# A wanted maximum zone-centre phonon frequency without LO shift and where to find it among crystals of space group R-3m

We now ask which of 15 crystals of space group R-3m has a maximum zone-centre phonon frequency without LO shift of 395.60 cm⁻¹, within 20.00 cm⁻¹, calculating the maximum zone-centre phonon frequency without LO shift for one candidate at a time with PBEsol in the unnamed code. Earlier calculations provide the mean nearest-neighbour distance for each of the candidates, and we collect these values in the table that follows.

| candidate | mean nearest-neighbour distance (Å) |
|---|---|
| AgGaS2 | 2.35 |
| YNbC2 | 2.30 |
| YTaC2 | 2.29 |
| Nb2Mo3 | 2.73 |
| Ta2CS | 2.29 |
| BaSrTe2 | 3.36 |
| ScGaN2 | 2.16 |
| Ta2BP | 2.34 |
| MgHfN2 | 2.21 |
| Nb2Co3Mo | 2.54 |
| YHfN2 | 2.29 |
| Ag5Pt3 | 2.80 |
| Y4InAgHg2 | 3.13 |
| GaCuS2 | 2.19 |
| Ti2Ni3S2 | 2.29 |

Our choice is guided by earlier results for crystals of space group R-3m, in which a larger mean nearest-neighbour distance mostly went along with a lower maximum zone-centre phonon frequency without LO shift.

1. The search opens with GaCuS2, whose calculated maximum zone-centre phonon frequency without LO shift is 434.75 cm⁻¹.
2. Since the result is too high, YTaC2 comes next. Its mean nearest-neighbour distance of 2.29 Å is larger. The calculation gives 676.37 cm⁻¹.
3. Contrary to the rule of thumb, YTaC2 took us further from the target, which shows that the mean nearest-neighbour distance does not decide everything. The search goes on. As the last result is too high, we pick Ag5Pt3, whose mean nearest-neighbour distance of 2.80 Å is larger, and find 206.60 cm⁻¹.
4. The straight line through the two most recent results reaches the target at a mean nearest-neighbour distance of about 2.59 Å. Choosing the nearest remaining crystal, Nb2Co3Mo with 2.54 Å, we find 343.57 cm⁻¹.
5. If we draw a straight line through the last two results, the target falls at a mean nearest-neighbour distance of roughly 2.44 Å. The closest remaining candidate is AgGaS2, at 2.35 Å, which yields 403.03 cm⁻¹.

Since this is within the tolerance of the target, this crystal is the one we were looking for.